Goal: a density of 8.639 g/cm³ (within 0.030 g/cm³) for FeCoNi (I4mm), reached by changing the pressure. Calculations were done with MEAM in LAMMPS 22 Jul 2025. Runs were only possible at 0, 4, 8, 12 and 16 GPa.

At 16 GPa, the first calculation gave 9.079 g/cm³. Because pressure raises the density and the last result was too high, the next setting followed directly: 8 GPa. Its run gave 8.793 g/cm³. A linear estimate from the last two runs gave about 3.7 GPa. At 4 GPa, the nearest available setting, the result was 8.636 g/cm³. This was within the tolerance, so the search ended after three runs.